The search covers 11 crystals that contain zinc, with a target minimum direct gap of 1.17 eV and a tolerance of 0.10 eV. The minimum direct gap of one candidate at a time is calculated with r2SCAN in VASP 6.6.1. Structural relaxation preceded these calculations and was carried out with PBEsol. The mean atomic mass of each candidate is already known and is listed below.

```
candidate	mean atomic mass (u)
CaZn5O6 (R3)	38.58
MgZn5O6 (R3)	37.27
ZnAlInO4 (R3m)	38.74
ZnCO3 (R-3c)	25.08
MgZn3O4 (Pm)	35.56
Zn6Te3SeS2 (P31m)	76.51
MgZn2Cd2Te5 (Imm2)	101.79
ZnO (P4_2/mnm)	40.69
Na2ZnSiO4 (C222_1)	25.43
Zn6Te3Se2S (Pm)	80.42
Mg2ZnO3 (Immm)	27.00
```

In earlier results for crystals that contain zinc, the minimum direct gap is mostly smaller when the mean atomic mass is higher. This relation is used to select the next candidate. The calculation for ZnAlInO4, chosen first, gives a minimum direct gap of 2.42 eV. This is above the target, so the next candidate has a higher mean atomic mass: Zn6Te3SeS2, with a mean atomic mass of 76.51 u. It gives 0.86 eV. This is below the target, so the next candidate has a lower mean atomic mass: ZnO, with a mean atomic mass of 40.69 u. It gives 1.19 eV. This matches the target within the tolerance, so this crystal is the one sought.